The goal is a band gap of 4.83 eV for BN (zinc blende), give or take 0.02 eV. The question is what strain along [001] under uniaxial stress gets there. We use r2SCAN calculations in VASP 6.6.1 to find out. Runs were possible at a fixed set of settings only. These were 0, +1.2, +2.4 and +3.6 %.

The search begins at 0 %, with a result of 4.98 eV. The first run sat at one end of the range of settings, and its value was too high. That leaves only settings on one side. The next run uses +2.4 %. It gives 4.71 eV. A linear estimate puts the target at roughly +1.3 %. We try +1.2 %, the nearest setting, and get 4.84 eV. The target is reached, and the search ends after three runs.